For SiGe3 (R3m), we vary the thickness of a hydrogen-capped film with (11-20) faces until the band gap matches 1.7 eV to within 0.1 eV, calculated with r2SCAN in VASP 6.6.1. The accessible settings are restricted to 4, 6, 7.9 and 9.9 Å.

The search begins at 4 Å, with a result of 2.4 eV. The opening run at the edge of the range produced a value that is too high. With one side excluded, the search continues at 7.9 Å, which yields 1.4 eV. The runs at 4 Å and 7.9 Å enclose the target. An intermediate run at 6 Å returns 1.7 eV. This lies within the tolerance, and the search ends after three runs.